Finding a crystal with a wanted density among crystals of the WC type that contain carbon

The question is which of 12 crystals of the WC type that contain carbon has a density of 14.28 g/cm³, within 0.40 g/cm³. We calculate the density with PBEsol in VASP 6.6.1, one candidate at a time. Below is the mean atomic mass of each candidate, which is available before any of the new calculations.

```
candidate,mean atomic mass (u)
NbC,52
VC,31
TiC,30
GeC,42
SiC,20
MoC,54
SnC,65
WC,98
CrC,32
HfC,95
TaC,96
LiC,9
```

We let earlier results guide the search. For crystals of the WC type that contain carbon, those with a higher mean atomic mass have mostly shown a higher density.

1. A first run for MoC yields 8.81 g/cm³.
2. The result is below the target, which points to a crystal with a higher mean atomic mass. Next is HfC (95 u), giving 12.37 g/cm³.
3. That is too low, so the next candidate should have a higher mean atomic mass. We chose WC, whose mean atomic mass is 98 u, and it gives 15.76 g/cm³.
4. The result is above the target, which points to a crystal with a lower mean atomic mass. Next is TaC (96 u), giving 14.12 g/cm³.

This crystal is the one we were looking for, so the search stops here.